Search over biaxial strain in the (0001) plane for a target density of FeIr (R-3m)

It is to be determined at which biaxial strain in the (0001) plane the density of FeIr (R-3m) is 16.849 g/cm³, with a tolerance of 0.070 g/cm³. PBEsol calculations in Quantum ESPRESSO 7.5 are used for this. Runs are possible at -3, -1.5, 0, +1.5 and +3 % and at no other settings.

A first run was made at 0 %, giving 16.083 g/cm³. It is known that stretching a crystal usually lowers its density. As the current value is too low, -1.5 % is chosen for the next run, and a value of 16.467 g/cm³ is obtained.

A straight line through the last two runs reaches the target at about -3.0 %. The nearest available setting, -3 %, was run next and gave 16.873 g/cm³. The value is accepted, since it falls within the tolerance of the target. The search ends after three runs.